At which strain along [1-100] under uniaxial stress does the density of ScV2BrN2 (P-6m2) come to 5.250 g/cm³, within 0.009 g/cm³? We determine this with PET-OMat-S in UPET. The available settings are 0, +1.5, +3 and +4.5 %, and no others.

We start at 0 % and obtain 5.309 g/cm³. The current result is too high. It is known that stretching a crystal usually lowers its density. The search accordingly steps to +3 %, where the value becomes 5.187 g/cm³. The last two runs, joined by a straight line, point to about +1.5 %. At +1.5 %, the nearest available setting, the result is 5.246 g/cm³. The value falls within the tolerance, and the search concludes here.